You wanted to know at which pressure BN (wurtzite) has a volume per atom of 5.912 Å³, to within 0.006 Å³. I ran PBE in VASP 6.6.1 at several settings to find out. Runs are possible at 0, 2, 4 and 8 GPa and at no setting in between.

First I tried 0 GPa and got 5.973 Å³. With the current value too high, and given that pressure lowers the volume per atom, the sensible next step was 2 GPa. It produced 5.941 Å³. From a linear estimate through the last two runs, the target should be at about 3.8 GPa. At 4 GPa, the nearest available setting, the result was 5.910 Å³. Since that falls inside the tolerance, no further runs were needed. In total it took three runs.

All of the runs above are collected here in the order I ran them.

| pressure (GPa) | volume per atom (Å³) |
|---|---|
| 0 | 5.973 |
| 2 | 5.941 |
| 4 | 5.910 |